At what pressure does the mean nearest-neighbour distance of Sc (hcp) reach 3.0727 Å, to within 0.0050 Å? This question is addressed here by calculations with PBEsol in VASP 6.6.1. The set of settings at which calculations were possible is limited to 0, 2, 4 and 6 GPa.

The search begins at 0 GPa, where the value obtained is 3.1681 Å.

At this stage the result is too high. It is known that pressure usually brings the atoms closer together, and the search therefore moves to 4 GPa. This setting gives 3.0998 Å.

A straight line through the preceding two runs meets the target at approximately 5.6 GPa. Since 6 GPa is the nearest setting available, the calculation is made there, giving 3.0702 Å.

With this result inside the tolerance, the search is complete after three runs.